The aim is to find the biaxial strain in the (0001) plane that gives SnC (P6_3mc) a minimum direct gap of 1.60 eV, within 0.01 eV. This is worked out with a series of calculations using HSE06@PBE in GPAW. The atomic positions and cell shapes come from an earlier relaxation with PBEsol. The possible settings are -1.6, -0.8, 0, +0.8 and +1.6 %. Runs at other values are not an option.

The search opens at 0 %, with a result of 1.66 eV. That lies above the target. To see which way to go, a second run is made at +0.8 %, and it gives 1.60 eV. This meets the target of 1.60 eV within the tolerance, so no further runs are needed. In all, the search took two runs.